### Matching a desired ionisation energy within a set of films that contain hydrogen

The task is to pick, from 14 films that contain hydrogen, a crystal with an ionisation energy of 6.780 eV within 0.100 eV. We calculate the ionisation energy with PBEsol in VASP, one candidate at a time. The table below lists the band gap of each candidate, taken from earlier calculations.

| candidate | crystal structure | film | band gap (eV) |
|---|---|---|---|
| MgH2(100) | rutile | 11.2 Å | 3.1 |
| YH2Cl(11-20) | P6/mmm | 7.6 Å | 1.6 |
| SrCdSnH2(11-20) | P3m1 | 11.9 Å | 0.3 |
| Rb4HCl3(110) | P4/mmm | 16.1 Å | 3.0 |
| Ca3SnH2(110) | Cmcm | 20.7 Å | 0.2 |
| NaHO(010) | P2_1/m | 5.1 Å | 2.5 |
| CuH(11-20) | wurtzite | 8.5 Å | 0.7 |
| Li2HIO(001) | Pnma | 6.5 Å | 4.0 |
| K2PtH4(100) | I4/mmm | 14.2 Å | 2.4 |
| KHS(110) | Pmc2_1 | 4.1 Å | 3.0 |
| InHO2(100) | Pmn2_1 | 9.9 Å | 1.7 |
| LiAlH4(110) | P-43m | 11.3 Å | 3.6 |
| AgHF2(11-20) | R-3m | 7.4 Å | 1.8 |
| CsHClF(010) | Ima2 | 6.9 Å | 5.1 |

The choice is guided by a trend seen in earlier results for films that contain hydrogen: a larger band gap mostly comes with a higher ionisation energy.

We begin with K2PtH4(100), which gives 4.974 eV.

The value lies below the target, so the next candidate should have a larger band gap. We choose Li2HIO(001) (4.0 eV) and obtain 6.011 eV.

That falls short, so a crystal with a larger band gap is next. For CsHClF(010), with a band gap of 5.1 eV, we find 6.777 eV.

It matches the target of 6.780 eV, and the search stops with this crystal.